### Films with (100) faces: identification of a crystal with a specified ionisation energy

One candidate at a time, r2SCAN calculations in the unnamed code are used to find which of 13 films with (100) faces reaches an ionisation energy of 6.713 eV, to within 0.080 eV. From earlier calculations, the mean nearest-neighbour distance is available for every candidate. These values are tabulated below.

```json
[
  {"candidate": "Mg2SnO4(100)", "crystal structure": "Pbam", "film": "13.0 Å", "mean nearest-neighbour distance (Å)": 1.995},
  {"candidate": "NbAlO4(100)", "crystal structure": "P2_1", "film": "9.7 Å", "mean nearest-neighbour distance (Å)": 1.861},
  {"candidate": "SrZnO2(100)", "crystal structure": "Pnma", "film": "11.6 Å", "mean nearest-neighbour distance (Å)": 2.041},
  {"candidate": "CoP2(100)", "crystal structure": "P2_1/c", "film": "10.1 Å", "mean nearest-neighbour distance (Å)": 2.170},
  {"candidate": "Zn3Hg2Se5(100)", "crystal structure": "Imm2", "film": "8.2 Å", "mean nearest-neighbour distance (Å)": 2.448},
  {"candidate": "Sc2O3(100)", "crystal structure": "C2/m", "film": "16.9 Å", "mean nearest-neighbour distance (Å)": 2.038},
  {"candidate": "ScPO4(100)", "crystal structure": "I-4", "film": "11.4 Å", "mean nearest-neighbour distance (Å)": 1.592},
  {"candidate": "BaSrCa2Sb2O(100)", "crystal structure": "I4mm", "film": "4.8 Å", "mean nearest-neighbour distance (Å)": 2.712},
  {"candidate": "InTlS2(100)", "crystal structure": "I4/mcm", "film": "15.5 Å", "mean nearest-neighbour distance (Å)": 2.695},
  {"candidate": "HfO2(100)", "crystal structure": "P4_2/nmc", "film": "7.2 Å", "mean nearest-neighbour distance (Å)": 2.010},
  {"candidate": "Sn2Te5(100)", "crystal structure": "C2/m", "film": "5.8 Å", "mean nearest-neighbour distance (Å)": 2.833},
  {"candidate": "SrZrTiPbO6(100)", "crystal structure": "I-4", "film": "5.7 Å", "mean nearest-neighbour distance (Å)": 1.982},
  {"candidate": "GaCuO2(100)", "crystal structure": "Pna2_1", "film": "8.0 Å", "mean nearest-neighbour distance (Å)": 1.841}
]
```

Earlier results for films with (100) faces show that those with a larger mean nearest-neighbour distance mostly have a lower ionisation energy. This trend, which holds for films with (100) faces, was used to guide the choice.

Zn3Hg2Se5(100) is calculated first: 5.818 eV. To raise the value, CoP2(100) is calculated (mean nearest-neighbour distance 2.170 Å, smaller): 5.328 eV. CoP2(100) does not follow the rule of thumb: its result moved away from the target. Factors besides the mean nearest-neighbour distance matter. Search continued. Since the result is too low, GaCuO2(100) follows, its mean nearest-neighbour distance being smaller at 1.841 Å. It gives 5.289 eV. Departure from the rule of thumb at GaCuO2(100): the result moved away from the target. More than the mean nearest-neighbour distance is involved. The search is continued. Since the result is too low, ScPO4(100) follows, its mean nearest-neighbour distance being smaller at 1.592 Å. It gives 6.742 eV. This crystal is the one sought, and the search ends here.